### The volume per atom of crystals that contain tin and the choice of a candidate

Calculations with PBE in VASP, made for one candidate at a time, are to find which of 13 crystals that contain tin has a volume per atom of 21.3 Å³, within 0.7 Å³. The search can draw on the mean atomic mass of each candidate, already known and given in the table below.

| candidate | structure | mean atomic mass (u) |
|---|---|---|
| Ni3RuSn4 | R3 | 94.0 |
| MgIn2Sn | Cmmm | 93.2 |
| GeSnTeS | Cm | 87.8 |
| Sr2In2SnPb | P3m1 | 121.8 |
| Zr2Mn12GaSn11 | P-6m2 | 85.3 |
| Si6Ge4SnPbC4 | Pm | 52.1 |
| Tb2HoFeSn2 | Pnma | 129.3 |
| Cu5Sn3 | P-6m2 | 84.2 |
| Y3Fe4Sn4 | Immm | 87.7 |
| ZnSnBi2 | R3m | 150.5 |
| HfPtSn | half-Heusler | 164.1 |
| ZnSnH6 | Imma | 23.8 |
| Ba2Sn2N3F3 | Cm | 61.1 |

The choice of candidates rests on earlier results for crystals that contain tin: in these, a higher mean atomic mass usually comes with a larger volume per atom.

1. The search starts with MgIn2Sn, which gives 25.8 Å³.
2. This is too high, so a crystal with a lower mean atomic mass comes next: Ba2Sn2N3F3, with a mean atomic mass of 61.1 u. It gives 17.3 Å³.
3. By a linear estimate, a mean atomic mass of about 76.2 u should meet the target. Among the remaining crystals, Cu5Sn3 lies nearest with 84.2 u. Its result is 17.4 Å³.
4. Too low a result calls for a higher mean atomic mass. The choice falls on GeSnTeS, whose mean atomic mass is 87.8 u, and it gives 27.2 Å³.
5. The result is too high. The next candidate therefore has a lower mean atomic mass: Zr2Mn12GaSn11, at 85.3 u, which gives 17.1 Å³.
6. This is too low, so a crystal with a higher mean atomic mass comes next: Y3Fe4Sn4, with a mean atomic mass of 87.7 u. It gives 20.8 Å³.

It is thus the crystal that was looked for.